**Finding the share of Cl replaced by Br that gives Cs2InBiCl6 (Fm-3m) the wanted volume per atom**

At which share of Cl replaced by Br does the volume per atom of Cs2InBiCl6 (Fm-3m) reach 42.75 Å³, within 0.30 Å³? Calculations with PBE in VASP are used to find out. Only the settings 0, 16.7, 66.7, 83.3 and 100 % can be computed.

A first calculation at 16.7 % yields 38.96 Å³. Since the value is too low and one run cannot indicate the direction, 0 % is tried next and gives 37.73 Å³. A straight line through the last two runs reaches the target at about 68 %. The nearest available setting is 66.7 %, which gives 41.14 Å³. By a linear estimate from the two most recent runs, the target lies at about 98 %. At 100 %, the nearest available setting, the result is 42.87 Å³. The search ends here, after four runs. The result is within the tolerance.